There are 12 crystals of three elements to choose from. We want one with an elastic constant C12 of 45.6 GPa, give or take 5.0 GPa. We calculate one candidate at a time with MACE-MPA-0 in MACE. Earlier calculations give the volume per atom for each candidate. They are listed in the table below.

```
candidate	volume per atom (Å³)
ZnCd4O5 (I4/m)	12.908
Ga2Ni6B (P-62m)	10.905
MgInNi2 (Heusler)	14.842
CoCuSn (P6_3/mmc)	14.459
PdMoSi (half-Heusler)	16.407
MgSiO3 (R3c)	8.651
Y2Sc2O (P4/mmm)	21.894
WMo2N3 (P-3m1)	9.953
Fe4Ni7Pt5 (P-4m2)	12.874
Ge4TeSe3 (R3m)	25.047
InCu6Sn (P-6m2)	14.425
NaSnP (P4/nmm)	27.683
```

I used a trend from earlier results for crystals of three elements. In these, a larger volume per atom mostly comes with a lower elastic constant C12.

Our first candidate is Ge4TeSe3, with a calculated elastic constant C12 of 23.0 GPa.

This is too low. So we pick a crystal with a smaller volume per atom: PdMoSi, with 16.407 Å³. It gives 152.6 GPa.

A linear estimate from the last two results gives a volume per atom of about 23.540 Å³. Y2Sc2O is the closest of the remaining candidates, with 21.894 Å³. It gives 49.5 GPa.

It meets the target within the tolerance. The search needed three runs to find this crystal.